Matching a target bulk modulus within crystals of space group I4mm that contain oxygen

Which of 8 crystals of space group I4mm that contain oxygen reaches a bulk modulus of 107.4 GPa within 4.0 GPa? We answer this by calculating each candidate in turn with MACE-MPA-0 in MACE. The following table collects the mean nearest-neighbour distance of the candidates, taken from earlier calculations.

```
candidate   mean nearest-neighbour distance (Å)
Sr3HfRuO7                                  2.16
BaSrNbO4                                   2.22
La3BiCl4O4                                 2.62
Ca4SbPO                                    2.59
Ca4BiSbO                                   2.73
Ca4BiPO                                    2.59
Ca4AsPO                                    2.57
SmYCuO4                                    2.14
```

The search draws on earlier results for crystals of space group I4mm that contain oxygen, in which the bulk modulus is mostly lower where the mean nearest-neighbour distance is larger.

For Ca4SbPO, the first candidate, we obtain a bulk modulus of 47.1 GPa. The result falls short of the target. We therefore pick Sr3HfRuO7, whose mean nearest-neighbour distance is smaller at 2.16 Å, and obtain 135.8 GPa. Since the value lies above the target, we choose a larger mean nearest-neighbour distance and calculate BaSrNbO4 (2.22 Å), which gives 99.3 GPa. The screening stops at this point. For the target of 107.4 GPa, the results so far and the guiding rule call for a mean nearest-neighbour distance between 2.16 Å and 2.22 Å. None of the candidates still untried lies in that interval. Of the crystals computed, BaSrNbO4 comes closest, with 99.3 GPa.